Which of 8 crystals that contain tantalum has a density of states near the Fermi level of 0.097 states/eV per atom, to within 0.020 states/eV per atom? To answer this, the density of states near the Fermi level is calculated with PW91 in Quantum ESPRESSO for one candidate at a time.

The volume per atom of each candidate is known from earlier calculations and is listed below.

| candidate | structure | volume per atom (Å³) |
|---|---|---|
| TaN | WC type | 10.92 |
| HfTaCN | P4/mmm | 11.49 |
| Ti3TaSi4 | Pmmm | 15.03 |
| TaN | P-62m | 11.52 |
| TaAs | P-62m | 20.25 |
| TiTaSi2 | Pmmm | 15.33 |
| Ta2Si3Ge | Amm2 | 15.23 |
| TaSi2 | I4/mmm | 14.85 |

For crystals that contain tantalum, earlier results suggest that a larger volume per atom usually accompanies a higher density of states near the Fermi level, and the candidates are chosen with this in mind.

The search begins with TaSi2, whose density of states near the Fermi level is calculated to be 0.283 states/eV per atom. The result lies above the target. A candidate with a smaller volume per atom is therefore selected, namely TaN (P-62m), at 11.52 Å³, and its calculation yields 0.098 states/eV per atom. Accordingly, this is the crystal that was looked for, and no further candidates need be examined.